## Finding the share of Ga replaced by Al that gives GaP (zinc blende) a chosen longitudinal speed of sound

We want to know at which share of Ga replaced by Al the longitudinal speed of sound of GaP (zinc blende) reaches 6.5 km/s, within 0.1 km/s. We answer this with PET-OMAD-S calculations in UPET. Runs are available at 0, 25, 50, 75 and 100 % and at no other settings.

Starting at 100 %, we get a result of 7.7 km/s.

With the first run at a limit of the range and its value too high, the remaining choices all lie on one side. The run at 75 % yields 7.1 km/s.

The linear estimate from the last two runs is about 50 %. The nearest setting we can use is 50 %, and it gives 6.5 km/s.

With this result inside the tolerance, we stop after three runs.